# Search among crystals of four elements for a wanted band gap

Among 9 crystals of four elements, we looked for a crystal with a band gap of 4.589 eV, within 0.200 eV. Each candidate was calculated separately with B3LYP in VASP. All structures used here had first been relaxed with r2SCAN. The known mean atomic mass of each candidate is given below.

```
candidate          mean atomic mass (u)
CaMgC2O6 (R-3)                    18.44
Cd6Te3Se2S (P3m1)                103.94
InGe3H3O6 (R3m)                   33.21
Y2TaNbO8 (C2)                     48.30
In4Cu4SeS7 (Imm2)                 63.55
Sc2AlIn3N6 (P2/m)                 45.45
CaHgC2O6 (R-3)                    36.07
ZnInAsTe (R3m)                    95.68
ScAlIn2O6 (R3)                    39.76
```

Earlier results for crystals of four elements showed that those with a higher mean atomic mass mostly had a smaller band gap, and this guided the choice of candidates.

The search began with CaMgC2O6. Its band gap was calculated as 7.418 eV. Because the last result was too high, In4Cu4SeS7, with a higher mean atomic mass of 63.55 u, was calculated next and gave 1.431 eV. A straight line through the last two results put the target at a mean atomic mass of about 39.76 u. Of the candidates left, ScAlIn2O6 came nearest, at 39.76 u, and it gave 4.562 eV. With this result close enough to 4.589 eV, the search among the crystals was complete.